A search among crystals that contain sodium for a given maximum zone-centre phonon frequency without LO shift

Among 13 crystals that contain sodium, one with a maximum zone-centre phonon frequency without LO shift of 830.19 cm⁻¹, within 30.00 cm⁻¹, is sought. Calculations with PET-OMat-S in UPET 0.3.1 are run one candidate at a time. The following table lists the candidates with their mean atomic mass, known beforehand.

```
candidate       structure  mean atomic mass (u)
NaFeNiAs2           I-4m2                  57.5
Na2HfCoO4            C2/m                  43.4
Na2Ta2P3Cl3          Amm2                  60.7
Na9Pb4               Cmcm                  79.7
NaAg2BN2           I4/mmm                  46.3
NaCaAsO4             Pnma                  28.9
NaZnSb             P4/nmm                  70.0
NaSi5             P-42_1m                  27.2
Na6HS2Cl               C2                  23.9
Na4CrPtF12           R-3m                  31.5
NaLi2LaBi2          P-3m1                  99.0
Na2S         antifluorite                  26.0
K3NaAg8              P3m1                  83.6
```

Earlier results for crystals that contain sodium show a trend. Those with a higher mean atomic mass mostly have a lower maximum zone-centre phonon frequency without LO shift. We use this to guide the choice.

First, Na9Pb4 is calculated. The result is 165.81 cm⁻¹. The value falls short of the target. Na2HfCoO4, whose mean atomic mass is lower at 43.4 u, is calculated next. It gives 591.45 cm⁻¹. Too low. A crystal with a lower mean atomic mass is next. NaCaAsO4 has 28.9 u and gives 839.67 cm⁻¹. The value fits the target within the tolerance. The search ends after three runs.